This search covers 10 crystals that contain strontium. The target is a longitudinal speed of sound of 7.0 km/s, within 0.1 km/s. We run r2SCAN+D3(BJ) in VASP for one candidate at a time.

Earlier calculations give the volume per atom of each candidate. The table lists them.

```
candidate         structure  volume per atom (Å³)
Sr4Se3S               Pm-3m                 29.60
Sr2Si          antifluorite                 36.42
SrTe              rock salt                 37.06
SrS               rock salt                 27.19
Sr4SeS3               Pm-3m                 28.01
SrCaH4               P4/mmm                 14.73
SrSe              rock salt                 30.37
SrH2               fluorite                 16.51
SrO               rock salt                 17.07
SrSnO3     cubic perovskite                 13.31
```

Earlier results for crystals that contain strontium show a pattern. Those with a larger volume per atom mostly have a lower longitudinal speed of sound. This guides our choice.

Candidate 1 is SrTe. We get a longitudinal speed of sound of 3.7 km/s. This is too low. So we pick a crystal with a smaller volume per atom: SrSnO3, with 13.31 Å³. It gives 7.0 km/s. This matches the target of 7.0 km/s. The search ends here.